We want the biaxial strain in the (0001) plane at which Ga3In3WO12 (R3) has a density of 7.22 g/cm³, with a tolerance of 0.02 g/cm³. Each run is an r2SCAN+rVV10 calculation in VASP. Runs can be done at -2, -1, 0, +1 and +2 %, and at no other setting.

Starting at -2 %, the calculation gives 7.39 g/cm³. At this point the result is too high. It is known that stretching a crystal usually lowers its density. Applying this, the next setting is 0 %, and the run gives 7.22 g/cm³. The value is close enough to the target of 7.22 g/cm³, so no further run is needed.